### Searching among crystals of space group R-3 that contain oxygen for a target minimum direct gap

Which of these 11 crystals of space group R-3 that contain oxygen has a minimum direct gap of 1.39 eV, within 0.10 eV? We calculate the minimum direct gap with PBE in Quantum ESPRESSO, one candidate at a time. The structures used here had already been relaxed with another method, PBEsol.

The mean atomic mass of all candidates is known beforehand and is given in the table.

```
candidate  mean atomic mass (u)
CaMnO3                     28.6
KNbO3                      36.0
NaNbO3                     32.8
LiNbO3                     29.6
IClO                       59.4
AlGaO3                     28.9
ZnSnO3                     46.4
Li8HfO6                    22.0
TiRuBi2O6                  66.3
AlCoO3                     26.8
Li2TaNbO6                  38.4
```

The search is guided by a trend seen in earlier results for crystals of space group R-3 that contain oxygen, where a higher mean atomic mass mostly goes with a smaller minimum direct gap.

The search starts at KNbO3, and the minimum direct gap we obtain is 4.07 eV. Since we are above the target, we move to a higher mean atomic mass. The candidate is IClO (59.4 u), and it gives 1.47 eV. This result agrees with 1.39 eV within the tolerance, and the search ends with this crystal after two runs.